We calculate the elastic constant C11 of 15 crystals of space group P3m1 that contain phosphorus one by one with PET-OMAD-S in UPET 0.3.1 until one reaches 83 GPa within 5 GPa. Previous calculations already determine the formation energy for every candidate, which the table summarises.

```
candidate   formation energy (eV/atom)
AlIn2BiP2                        -0.12
Al2B6AsP7                        -0.22
AlBiAsP                          -0.01
Ga3SbAsP                         -0.23
GaIn2P3                          -0.24
Al6Sb2AsP3                       -0.34
Al4Ga2P5N                        -0.45
AlGa2AsP2                        -0.41
Al2Ga2SbP3                       -0.32
In6As5P                          -0.19
Al2InAs2P                        -0.36
GaAlP2                           -0.48
AlIn2Sb2P                        -0.10
Al6AsP5                          -0.54
B2PN                             -0.35
```

For crystals of space group P3m1 that contain phosphorus, earlier results link a higher formation energy to a mostly lower elastic constant C11, and the search relies on this link. We begin with AlBiAsP, which gives 69 GPa. We continue with AlIn2Sb2P, whose formation energy is lower at -0.10 eV/atom, because the last result is too low. This yields 86 GPa. The value lies within the tolerance, so this is the crystal in question and no further candidates need checking.